Using r2SCAN in GPAW, I searched for the thickness of a hydrogen-capped film with (110) faces at which C (diamond) has an electron affinity of 0.636 eV, with a tolerance of 0.006 eV. For this part of the report, the only settings that could be modelled were 3.8, 8.8, 13.8 and 18.9 Å.

The first run, at 3.8 Å, gives 0.729 eV. The first run used the setting at one end of the available range, and the value it gave was too high. This meant that only the settings on one side of it were left to try, so the next run used 8.8 Å, which gave 0.634 eV. This is within the tolerance, so the search ended here.